The question was at which biaxial strain in the (001) plane the minimum direct gap of Ge8Se7S (Cm) reached 1.546 eV, within 0.005 eV. We answered it with HSE06@PBE calculations in GPAW 26.7.0. The geometries came from an earlier relaxation with rev-vdW-DF2. The available settings were 0, +0.8, +1.6 and +2.4 %. No others could be used.

First we tried 0 %. That gave 1.463 eV.

The first run sat at the edge of the available settings, and its value came out too low. That left one side to search. +0.8 % came next and gave 1.543 eV.

The target was 1.546 eV, and this result fell within the tolerance. The search ended.